At what share of Se replaced by S does the density of As2Se3 (C2/m) reach 4.604 g/cm³, within 0.080 g/cm³? Calculations with PBE+D3(BJ) in VASP 6.6.1 answer this question. The available runs are limited to 0, 33.3, 66.7, 83.3 and 100 %.

At 83.3 %, the calculation yields 4.285 g/cm³. The first result is too low. A second run at 100 % is needed to see the trend, and it gives 3.990 g/cm³.

The last two runs define a straight line. It meets the target at roughly 65 %, so the next run is at 66.7 %. The value is 4.562 g/cm³. With this result the target is met within the tolerance. In total the search took three runs.

The table below lists all runs described above in the order in which they were made.

| share replaced (%) | density (g/cm³) |
|---|---|
| 83.3 | 4.285 |
| 100 | 3.990 |
| 66.7 | 4.562 |